**Biaxial strain in its plane as a route to a target mean nearest-neighbour distance in HfTeS (single layer)**

The question here is the biaxial strain in its plane at which HfTeS (single layer) attains a mean nearest-neighbour distance of 2.609 Å, within 0.001 Å, and it is answered by calculations with LDA in GPAW. Runs could be performed at -1, -0.5, 0, +0.5 and +1 % and at no other settings.

Starting at 0 %, the value obtained is 2.614 Å. Here the value was too high, and stretching a crystal usually moves its atoms apart. The next setting chosen on that basis was −0.5 %, giving 2.611 Å.

The last two runs, joined by a straight line, point to about −0.83 %. The closest available setting, −1 %, gives 2.609 Å. Since this is within the tolerance of the target value, the search was complete after three runs.